A crystal with a given mean nearest-neighbour distance among crystals of space group R3m

Task: find which of 12 crystals of space group R3m has a mean nearest-neighbour distance of 2.9596 Å within 0.0300 Å, calculating the mean nearest-neighbour distance with MACE-MPA-0+D3(BJ) in MACE for one candidate at a time.

Candidates with their known mean atomic mass:

| candidate | mean atomic mass (u) |
|---|---|
| NbCu3Te3Se | 93 |
| ZnBe3Se3S | 45 |
| Mg4Zn3O7 | 29 |
| Zn3Be2Se2S3 | 47 |
| Ga3BP4 | 43 |
| Bi3Sb5 | 154 |
| ZnHgSeS | 94 |
| KNaTaNbO6 | 43 |
| GaInP2 | 62 |
| Ga4SbAsP2 | 67 |
| KGdTeSe | 101 |
| MgAl3GaCdO8 | 30 |

Among crystals of space group R3m, a higher mean atomic mass has mostly gone with a larger mean nearest-neighbour distance in earlier results, and the choice follows this.

First: ZnBe3Se3S, giving 2.1988 Å. The result is too low. Bi3Sb5, with the higher mean atomic mass of 154 u, follows and gives 2.9546 Å. This matches 2.9596 Å within the tolerance, so this crystal is the one looked for.